This section identifies which of 11 crystals of space group P4mm has an elastic constant C12 of 207.8 GPa, within 7.0 GPa. The elastic constant C12 is calculated for one candidate at a time with PET-MAD-S 1.6 in UPET 0.3.1.

The table below lists the volume per atom of each candidate, taken from earlier calculations.

| candidate | volume per atom (Å³) |
|---|---|
| K2Na2PBr | 30.8 |
| Cs2Na2PBr | 35.1 |
| Ti2Al10W3Mo | 15.2 |
| YVCu2Si4 | 15.1 |
| Rb2Na2PBr | 32.8 |
| Ca4AlBi | 33.1 |
| LaYPt4Si4 | 17.7 |
| ReMoO6 | 13.5 |
| Nb2CuAg | 16.5 |
| TiAlRhRu | 14.0 |
| Zn3Ag3Au2 | 16.2 |

Earlier results for crystals of space group P4mm show that those with a larger volume per atom mostly have a lower elastic constant C12. This trend guides the choice of candidates. For the first candidate, Zn3Ag3Au2, the calculation gives 80.3 GPa. The value lies below the target. The search therefore moves to ReMoO6, with a smaller volume per atom of 13.5 Å³, and obtains 207.0 GPa. This crystal thus meets the target of 207.8 GPa within the tolerance and ends the search after two runs.